The aim is to find the biaxial strain in the (0001) plane at which the mean nearest-neighbour distance of Ti2MnCdO6 (R3) reaches 1.9622 Å, within 0.0008 Å. This is determined by calculations with MACE-MPA-0 in MACE 0.3.16. Calculations can be carried out only at the following settings: -0.75, 0, +0.75 and +1.5 %.

Starting at 0 %, the calculation gives 1.9514 Å.

At this stage the result was too low. It is known that stretching a crystal usually moves its atoms apart. Accordingly, the search moved to +1.5 %, where the calculated value was 1.9627 Å.

As this is within the tolerance of the target value, no further runs were made. The search required two runs.